Which of these 12 crystals of space group P3m1 reaches a band gap of 0.6 eV (within 0.1 eV)? We check one candidate after another with r2SCAN calculations in GPAW. We relaxed the structures with PBEsol first and then ran the calculations on them. The mean atomic mass is already known for every candidate, as listed below.

| candidate | mean atomic mass (u) |
|---|---|
| HfWC | 124.8 |
| Si3Ge | 39.2 |
| ZnSnN2 | 53.0 |
| BaGaSiH | 59.0 |
| ScAl2GaN4 | 28.1 |
| AlBN2 | 16.5 |
| TiPtTe2Se2 | 109.3 |
| La2Zn3Ni3PdGe3 | 81.2 |
| Al4Ga2As5P | 54.4 |
| MnCdTe2 | 105.6 |
| Hg4TeSeS2 | 134.1 |
| Al3As2P | 43.6 |

The choice is guided by a trend seen in earlier results for crystals of space group P3m1: the ones with a higher mean atomic mass mostly have a smaller band gap.

The first candidate is Al3As2P, and its band gap comes out as 1.7 eV. To bring the value down, we choose a crystal with a higher mean atomic mass, namely La2Zn3Ni3PdGe3 (81.2 u). The result is 0.0 eV. A linear estimate from the last two results points to a mean atomic mass of roughly 67.9 u. The closest remaining candidate is BaGaSiH, at 59.0 u, which gives 0.7 eV. So this crystal matches within the tolerance, and the search stops here.